Using PET-OMAD-S in UPET, we will calculate the longitudinal speed of sound of 11 crystals of space group Pm one by one until we find one at 7.731 km/s, allowing a deviation of 0.100 km/s.

Earlier calculations give the mean nearest-neighbour distance of each candidate, listed in the table below.

```
candidate      mean nearest-neighbour distance (Å)
AlIn5Sb4AsN                                   2.51
Ta2WCN2                                       2.08
Ge6Sn2TeSe7                                   2.69
Ge6Te2Se3S                                    2.68
Zr3Hf5C2N6                                    2.25
Sn6Te2Se3S                                    2.95
TiPtSiGe                                      2.53
Cu2AgAuPd2Sn2                                 2.70
Al8Sb3As2P3                                   2.44
Pb6Te2Se3S                                    3.05
Si5PbN8                                       1.77
```

Here a trend helps: among crystals of space group Pm, a larger mean nearest-neighbour distance mostly goes with a lower longitudinal speed of sound, according to earlier results. This guides which candidate to try next.

As a first try, Cu2AgAuPd2Sn2 gives 3.687 km/s.

This is too low, so a crystal with a smaller mean nearest-neighbour distance is taken next: Ta2WCN2, with 2.08 Å. It gives 6.062 km/s.

That falls short, so the next candidate is Si5PbN8, with a smaller mean nearest-neighbour distance of 1.77 Å. Its result is 7.777 km/s.

This crystal matches the target, which ends the search after three runs.